## Adjusting biaxial strain in the (001) plane to obtain a given minimum direct gap for Pb4SeS3 (Cmmm)

I want to find the biaxial strain in the (001) plane at which Pb4SeS3 (Cmmm) has a minimum direct gap of 1.01 eV, within 0.01 eV. For this, I run HSE06 calculations in VASP. The geometries had been relaxed with PBE before I ran these calculations. I can run the calculations only at the following settings: -3, -1.5, 0, +1.5 and +3 %.

The first run, at +1.5 %, gives 0.97 eV. The value is below the target, and one run does not show the direction. A second run at +3 % gives 1.01 eV. This is close enough to 1.01 eV, so no further run is needed.